The pressure that brings the band gap of La2NiSnO6 (P4/mmm) to 0.50 eV ± 0.01 eV is sought, using LAK in VASP 6.6.1. All structures had been relaxed with r2SCAN before these calculations. The available settings are limited to 0, 1.5, 3, 4.5 and 6 GPa. No other values can be run.

Starting at 0 GPa gives 0.54 eV. The first run already used a setting at the end of the range, and its value came out too high. That leaves only the settings on one side of it, so the next run uses 3 GPa. It gives 0.45 eV. A straight-line estimate gives about 1.3 GPa. The nearest setting, 1.5 GPa, yields 0.50 eV. With this result inside the tolerance, the search ends. It took three runs.